## Search of crystals that contain antimony for a wanted density of states at the Fermi level

The question is which of 9 crystals that contain antimony has a density of states at the Fermi level of 0.094 states/eV per atom, within 0.020 states/eV per atom. The density of states at the Fermi level is calculated with PBE in VASP, one candidate at a time.

The table lists the known mean atomic mass for each candidate.

| candidate | structure | mean atomic mass (u) |
|---|---|---|
| InSb | NiAs type | 118.3 |
| Ga2SbP | P3m1 | 73.0 |
| AuSbS2 | C2/m | 95.7 |
| Ga3Sb2As | P3m1 | 87.9 |
| AuSbSe2 | C2/m | 119.2 |
| GaInSbAs | R3m | 95.3 |
| AlBSb2 | P3m1 | 70.3 |
| InBSbAs | Pmm2 | 80.6 |
| GeSb | NiAs type | 97.2 |

Earlier results for crystals that contain antimony show that those with a higher mean atomic mass mostly have a higher density of states at the Fermi level, which helps guide the choice.

1. A first run on AuSbS2 yields 0.222 states/eV per atom.
2. With the last result too high, Ga3Sb2As follows (mean atomic mass 87.9 u, which is lower), and it gives 0.034 states/eV per atom.
3. Drawing a straight line through the last two points, the target sits near a mean atomic mass of 90.4 u. The closest remaining candidate is GaInSbAs at 95.3 u, which gives 0.107 states/eV per atom.

With that, the search is over, since this crystal meets the target within tolerance.